## Identifying one of the crystals that contain gallium with a specified minimum optical phonon frequency

This entry records a search among 11 crystals that contain gallium for one with a minimum optical phonon frequency of 48.6 cm⁻¹, to within 2.0 cm⁻¹. Candidates are calculated one after another using PET-OMat-S+D3(BJ) in UPET.

The mean atomic mass of each candidate, known beforehand, is given in the table below.

```
candidate,mean atomic mass (u)
Ga2CdSiAs4 (I-42m),72.5
Ga4As3P (P-43m),66.8
Al6GaP7 (I-4m2),32.0
Ga2CdGeAs4 (I-42m),78.0
AlGa2In3As6 (P3m1),80.0
Ga2CdSnAs4 (I-42m),83.8
GaIn4P5 (Cm),68.4
GaIn4Sb3As2 (Cm),104.4
GaIn2Sb2As (P3m1),103.0
Ga4SeS3 (P3m1),56.8
AlGa2In3Sb6 (P3m1),103.5
```

For crystals that contain gallium, previous results indicate that the minimum optical phonon frequency is mostly lower when the mean atomic mass is higher. This is used to order the candidates.

1. The search began with AlGa2In3As6. Its minimum optical phonon frequency came out as 27.7 cm⁻¹.
2. As the value is too low, the search moved to a lower mean atomic mass, choosing Ga4As3P (66.8 u). The calculation gave 67.4 cm⁻¹.
3. The straight line through the two latest results met the target at a mean atomic mass of about 73.1 u, and Ga2CdSiAs4, at 72.5 u, was the nearest candidate left. It gave 47.5 cm⁻¹.

This identifies the crystal in question, and no further candidates were examined.